For Mg3Sb2 (P-3m1), we want the biaxial strain in the (0001) plane that gives a band gap of 1.039 eV within 0.005 eV. Calculations with GLLB-SC in GPAW 26.7.0 settle this. The structures used here come from an earlier relaxation with r2SCAN. Only the settings -2.25, -1.5, -0.75 and 0 % are available for runs.

Our first run is at 0 %. It yields 1.024 eV. Since the first run already used a setting at the edge of the range and gave too low a value, only one direction is left. The run with −1.5 % gives 1.078 eV.

A straight line through the two latest results hits the target at about −0.42 %. The closest setting is −0.75 %, with a result of 1.048 eV. Between −0.75 % and 0 % the result crosses the target of 1.039 eV, yet neither setting is close enough. The best we can offer is −0.75 %, which gives 1.048 eV. Interpolating linearly between the two gives an estimate of about −0.47 %.